## Setting the strain normal to the plane of CoNiPd (P3m1) by adjusting the biaxial strain in the (11-20) plane

Using MACE-MPA-0 as run in MACE, calculations are performed for CoNiPd (P3m1) at several values of the biaxial strain in the (11-20) plane until its strain normal to the plane lies within 0.200 % of 1.333 %. For this question, the available settings are -3, -1.5, +1.5 and +3 %. Runs at any setting in between cannot be made.

The first calculation, at −3 %, gives 2.907 %. So far the value is too high. Since a crystal that is stretched in a plane usually gets thinner across it, the next setting should lie on the side that corrects this, and +1.5 % was chosen. It gave −1.045 %. Drawing a straight line through the last two runs places the target near −1.2 %. The closest setting that can be used is −1.5 %, and there the result is 1.286 %. This is close enough to the target to end the search, which took three runs in total.